For Nb3VO8 (Cmmm), we search for the biaxial strain in the (001) plane that brings the density to 5.293 g/cm³, within 0.007 g/cm³. Each run uses PET-OMat-S in UPET 0.3.1. The available runs use -3, -2, -1 and 0 %, and nothing lies in between.

The first run, at 0 %, gives 5.244 g/cm³. The current result is too low. Since stretching a crystal usually lowers its density, the next run moves to -1 %, which gives 5.295 g/cm³. The result falls within the tolerance, which completes the search.